## Tuning the transverse speed of sound of CdO (rock salt) by share of Cd replaced by Zn

The transverse speed of sound of CdO (rock salt) is to reach 2.700 km/s, within 0.040 km/s, by a suitable choice of share of Cd replaced by Zn. Calculations with PBEsol in VASP find it. Only the settings 0, 25, 50, 75 and 100 % can be used for runs.

Start at 100 %: the result is 3.167 km/s.

Result of the first run: too high, at the end of the range. Hence the search continues on the one remaining side, with 50 %, which gives 2.694 km/s.

The result meets the target 2.700 km/s within the tolerance, so no further run is needed.